Dependence of the mean nearest-neighbour distance of ThGe2 (Cmcm) on thickness of a film with (001) faces

At which thickness of a film with (001) faces does the mean nearest-neighbour distance of ThGe2 (Cmcm) come to 2.730 Å, within 0.003 Å? We answer this with PET-MAD-S 1.6 calculations in UPET. Calculations are available only at 4, 6, 7.9 and 9.9 Å.

At 4 Å, the first calculation yields 2.692 Å. Starting from an extreme setting, the first run fell short of the target. With one side of the range excluded, 7.9 Å was chosen next and gave 2.746 Å. The runs at 4 Å and 7.9 Å enclose the target. We therefore choose 6 Å, between them, which gives 2.730 Å. The target of 2.730 Å is thus met within the tolerance, and the search stops here.